We search 12 films with (11-20) faces for a surface energy of 0.433 J/m², within 0.070 J/m², calculating one candidate at a time with PBEsol in VASP 6.6.1.

The following table gives the mean nearest-neighbour distance of every candidate, as found in earlier calculations.

\begin{tabular}{lrrr}
\hline
candidate & crystal structure & film & mean nearest-neighbour distance (Å) \\
\hline
NbVN2(11-20) & P3m1 & 7.7 Å & 1.89 \\
InAgTeS(11-20) & R3m & 4.0 Å & 2.41 \\
ZnCdAsI(11-20) & R3m & 4.4 Å & 2.46 \\
Al2NiCuPt(11-20) & P3m1 & 8.1 Å & 2.43 \\
TiTaC2(11-20) & R-3m & 6.2 Å & 2.08 \\
CoNi2Si6(11-20) & P-3m1 & 5.6 Å & 2.30 \\
ZnCd3Se2S2(11-20) & R3m & 4.1 Å & 2.42 \\
Al4GaSb5(11-20) & R3m & 6.5 Å & 2.66 \\
Pb2SeS(11-20) & R-3m & 4.3 Å & 2.73 \\
NbSbF(11-20) & R3m & 6.1 Å & 2.30 \\
GeSn2Te2Se(11-20) & P3m1 & 6.4 Å & 2.72 \\
NbSiC2(11-20) & R3m & 4.8 Å & 1.89 \\
\hline
\end{tabular}

Earlier results for films with (11-20) faces show that those with a larger mean nearest-neighbour distance mostly have a lower surface energy, and we use this to guide the choice of the next candidate.

The first candidate is CoNi2Si6(11-20), whose surface energy comes out at 1.735 J/m².

Since the result is above the target, we turn to a crystal with a larger mean nearest-neighbour distance, namely Al4GaSb5(11-20) (2.66 Å). It gives 0.636 J/m².

Drawing a straight line through the last two results, we expect the target near a mean nearest-neighbour distance of 2.73 Å. The closest remaining candidate is Pb2SeS(11-20) (2.73 Å), which yields 0.267 J/m².

Taking the last two results as points on a straight line places the target at a mean nearest-neighbour distance near 2.70 Å. With 2.72 Å, GeSn2Te2Se(11-20) is the nearest remaining candidate. It gives 0.425 J/m².

We have therefore found the crystal in question and can stop here.